### Finding the biaxial strain in the (001) plane that gives ZnGa2CdCu2S6 (P1) the mean nearest-neighbour distance we want

Our task is to find the biaxial strain in the (001) plane at which ZnGa2CdCu2S6 (P1) has a mean nearest-neighbour distance of 2.310 Å, within 0.002 Å. We shall do this by running r2SCAN calculations in the unnamed plane-wave code. Only the following settings are available for the runs: -2.4, -1.2, 0, +1.2 and +2.4 %.

Starting at 0 %, we obtain 2.300 Å. So far the value is too low. Since stretching a crystal usually moves its atoms apart, the next setting to try is +2.4 %, which gives 2.322 Å. If we draw a straight line through the last two results, it meets the target at roughly +1.1 %. We therefore run at +1.2 %, the closest available setting, and get 2.311 Å. The result is close enough to the target value of 2.310 Å, so no further runs are needed.